Problem: from 12 crystals that contain indium, find a crystal with a density of 9.62 g/cm³ (tolerance 0.20 g/cm³). The density is computed with PET-MAD-S 1.6 in UPET for one candidate at a time. The mean atomic mass of each candidate is already known and listed below.

\begin{tabular}{lrr}
\hline
candidate & structure & mean atomic mass (u) \\
\hline
ScIn2BN4 & Pm & 43 \\
AlIn2N3 & P3m1 & 50 \\
Ga3In3Sb5P & Pm & 99 \\
Al2In3Sb4As & Cm & 96 \\
AlIn2Sb3 & I-4m2 & 104 \\
InMo3 & Fm-3m & 101 \\
ScAl4InN6 & Cm & 29 \\
YSc6InN8 & C2/m & 37 \\
InAuPdSn & P3m1 & 134 \\
In2S3 & Cc & 65 \\
Nb6InPb & Pm-3 & 110 \\
In3SbP2 & P3m1 & 88 \\
\hline
\end{tabular}

Earlier results for crystals that contain indium show that those with a higher mean atomic mass mostly have a higher density. This guides the choice of candidates.

First, ScAl4InN6 is calculated, with a density of 4.15 g/cm³. This is too low, so a crystal with a higher mean atomic mass is taken next: Nb6InPb, with 110 u. It gives 9.59 g/cm³. The search ends here after two runs: this crystal meets the target.